**Strain normal to the plane of Fe13Co3 (P4/mmm) against biaxial strain in the (001) plane, aiming for a target value**

The question is at what biaxial strain in the (001) plane the strain normal to the plane of Fe13Co3 (P4/mmm) reaches 3.8 %, to within 0.3 %. It is answered by calculations with PBE in VASP 6.6.1. Only -3, -1.5, +1.5 and +3 % are on offer as run settings.

A first calculation at +1.5 % comes out at -1.5 %.

Because a crystal that is stretched in a plane usually gets thinner across it, and the current value is too low, -1.5 % is the setting to try next. It gives 1.8 %.

The last two runs, joined by a straight line, point to roughly -3.3 %. Running at -3 %, the nearest available, gives 3.8 %.

That is near enough to 3.8 %. Search finished after three runs.

Table of runs below, listed in the order they were carried out.

```
strain (%)  normal strain (%)
1.5                      -1.5
-1.5                      1.8
-3                        3.8
```